## Minimum direct gap across crystals of space group Cm that contain sulfur and the search for a target value

The question here is which of 11 crystals of space group Cm that contain sulfur has a minimum direct gap of 1.555 eV, within 0.050 eV. The minimum direct gap is calculated with GLLB-SC in GPAW 26.7.0, one candidate at a time. The relaxation of the structures was done separately, with r2SCAN+D3(BJ), before these calculations.

Here are the candidates with their mean atomic masses, which are known in advance:

\begin{tabular}{lr}
\hline
candidate & mean atomic mass (u) \\
\hline
SnSeS & 76.58 \\
W3MoTeS7 & 83.29 \\
Pt2Sn2SeS7 & 77.58 \\
Bi3SbTe5S & 141.88 \\
WMoTe2S2 & 99.85 \\
W2MoSe2S4 & 83.31 \\
W2TeSe2S & 114.21 \\
HfSn2SeS5 & 72.80 \\
Sb4Te2Se3S & 101.12 \\
TiPt2Se4S2 & 90.89 \\
Hf2TiSe3S3 & 81.99 \\
\hline
\end{tabular}

Among crystals of space group Cm that contain sulfur, a higher mean atomic mass has mostly gone with a smaller minimum direct gap in earlier results. That helped decide which candidate to try. First came W3MoTeS7. Its minimum direct gap came out at 1.918 eV. That is too high, so the next candidate has a higher mean atomic mass: WMoTe2S2, with 99.85 u. It gave 1.563 eV. Since that is close enough to 1.555 eV, this crystal is the one the search was meant to find, and the search ends after two runs.